# Dependence of the mean nearest-neighbour distance of AlGaSbAs (Pmm2) on the strain along [100] under uniaxial stress

At what strain along [100] under uniaxial stress does the mean nearest-neighbour distance of AlGaSbAs (Pmm2) come to 2.5260 Å, within 0.0007 Å? To find out, calculations were run with PET-OMat-S+D3(BJ) in UPET. Calculations are available only at the settings -2.25, -1.5, -0.75 and 0 %.

The first run, at -0.75 %, gives 2.5219 Å.

At this stage the value was too low. It is known that stretching a crystal usually moves its atoms apart. The search therefore turned to 0 %, and the result was 2.5265 Å.

The result falls within the tolerance, which ends the search after two runs.

Interpolation between the runs suggests that 2.5260 Å is reached precisely at about -0.082 %.